For ZnS (zinc blende), the biaxial strain in the (001) plane yielding a band gap of 2.193 eV to within 0.009 eV is sought. PBE calculations with FLEUR are used for this purpose. The crystal structures had been relaxed beforehand with LDA. Runs could be performed at -2, -1, 0, +1 and +2 % only.

At 0 %, a value of 2.358 eV is obtained. As this value lies above the target and the direction of change is not yet known, a second run is performed at −2 %, giving 2.367 eV.

Since the previous step increased the deviation, a run on the opposite side, at +2 %, is performed and gives 2.190 eV. The result falls within the tolerance, and the search was terminated at this point.